# Dependence of the mean nearest-neighbour distance of AlGa4As3N2 (R3m) on the biaxial strain in the (0001) plane

Calculations with PET-MAD-S 1.6, performed in UPET, are used to find the biaxial strain in the (0001) plane at which AlGa4As3N2 (R3m) has a mean nearest-neighbour distance of 2.171 Å, allowing a deviation of 0.001 Å. Calculations are available only at the settings -1, 0, +1 and +2 %.

Starting at +2 %, the calculation produces 2.177 Å.

It is established that stretching a crystal usually moves its atoms apart. Since the value so far is too high, the search moved to +1 %, where the calculation gave 2.171 Å. That result is within the tolerance, and the search is complete after two runs.